This search looks for the pressure that brings the volume per atom of ZnS (P6_3mc) to 17.72 Å³, to within 0.08 Å³, using PBEsol in VASP. Runs are available at 0, 2, 4, 6 and 8 GPa and at no other settings.

The first run, at 0 GPa, gives 19.24 Å³. So far the result is too high. Physics offers a guide here: pressure lowers the volume per atom. Following that hint, the next run uses 2 GPa and yields 18.78 Å³. Fitting a straight line to the last two points puts the target near 6.6 GPa. At 6 GPa, the nearest setting available, the result is 18.02 Å³. A linear estimate from the last two runs points to roughly 7.6 GPa, so the next run uses the nearest available setting, 8 GPa, and yields 17.69 Å³. With that, the target of 17.72 Å³ is met within the tolerance, and four runs turned out to be enough.